Goal: which of 10 films that contain aluminium has an ionisation energy of 4.38 eV, within 0.05 eV? Ionisation energy calculated one candidate at a time, with PBE in GPAW.

Earlier calculations give the band gap of each candidate. They are listed below.

| candidate | crystal structure | film | band gap (eV) |
|---|---|---|---|
| AlInP2(11-20) | R3m | 16.2 Å | 1.267 |
| NaAlAsI(110) | Fmmm | 8.8 Å | 0.657 |
| Al3GaAs3P(010) | Cm | 4.0 Å | 1.970 |
| Al2GaIn2As5(010) | Cm | 6.3 Å | 0.472 |
| Al2SbP(110) | – | 8 Å, Sb at the surface | 0.176 |
| AlAgO2(11-20) | R-3m | 7.3 Å | 1.390 |
| ScAl3O6(10-10) | P-3m1 | 5.4 Å | 3.082 |
| Al2GaP3(100) | I-4m2 | 7.7 Å | 1.400 |
| AlP(110) | zinc blende | 11.7 Å | 1.280 |
| AlGaSbP(11-20) | R3m | 6.2 Å | 0.204 |

Among films that contain aluminium, earlier results link a larger band gap to a higher ionisation energy in most cases. The choice follows this.

1. First calculation, AlAgO2(11-20): 5.21 eV.
2. The value is too high. With a smaller band gap of 0.176 eV, Al2SbP(110) is next and gives 4.36 eV.

The crystal we looked for is found. The search ends.